**The biaxial strain in the (001) plane at which B2AsN (P-4m2) attains a chosen in-plane stress**

For B2AsN (P-4m2), we searched for the biaxial strain in the (001) plane that brings the in-plane stress to 4.448 GPa, allowing a deviation of 0.900 GPa, using r2SCAN as implemented in GPAW. Runs are available at -2, -1, +1 and +2 % and at no other settings.

A first run at −2 % returns −9.822 GPa.

The value so far is too low. Since more stretching needs more tensile stress, the next run moved to −1 %, which gave −4.716 GPa.

A straight line through the last two runs reaches the target at about +0.8 %. The nearest available setting is +1 %, which gives 4.364 GPa.

This meets the target of 4.448 GPa within the tolerance, which concludes the search.